Screening crystals of three elements for a prescribed transverse speed of sound

The aim is to find, among 9 crystals of three elements, a crystal whose transverse speed of sound is 2.30 km/s within 0.08 km/s. Each candidate is calculated in turn with SevenNet-0 in SevenNet. The volume per atom of each candidate is known from earlier calculations. The values are listed below.

| candidate | structure | volume per atom (Å³) |
|---|---|---|
| CdGeSe2 | P4/mmm | 23.199 |
| GaAlN2 | P3m1 | 11.162 |
| Ga5As4P | Imm2 | 23.108 |
| Na6BiP | P-6m2 | 27.853 |
| HfMo3N4 | P-3m1 | 10.575 |
| HfWN | P31m | 13.777 |
| Ga2FeCo | Pmc2_1 | 12.652 |
| CaTa2O6 | Fm-3m | 13.885 |
| Mg5Sn2O7 | C2/m | 12.939 |

The choice of candidates is guided by earlier results for crystals of three elements. In these, the transverse speed of sound is mostly lower when the volume per atom is larger.

The search starts with Na6BiP, which gives 1.53 km/s. This result is too low, so the next candidate should have a smaller volume per atom. It is CdGeSe2, with a volume per atom of 23.199 Å³, and gives 2.30 km/s. This crystal is the one that was sought. Its value matches the target of 2.30 km/s within the tolerance.